I want the lattice parameter a of LiH (rock salt) to come to 5.30 Å, within 0.10 Å, and I search for the share of H replaced by I that achieves this with PBEsol calculations in VASP. I can only run the calculations at 0, 25, 75 and 100 %, so the answer must be picked from these settings.

I begin with 0 %, which yields 3.97 Å.

Because the first setting was already the last one available in its direction, a value that is too low leaves me with one side to search. I pick 75 % and obtain 5.70 Å.

The target lies between the results at 0 % and 75 %, so I try 25 %, which lies between them. It gives 4.99 Å.

Neither 25 % nor 75 % gives a result within the tolerance, although they are neighbours and 5.30 Å lies between their results. There is no setting in between to try. The closest is 25 %, at 4.99 Å, and a straight line between the two results suggests about 47 %.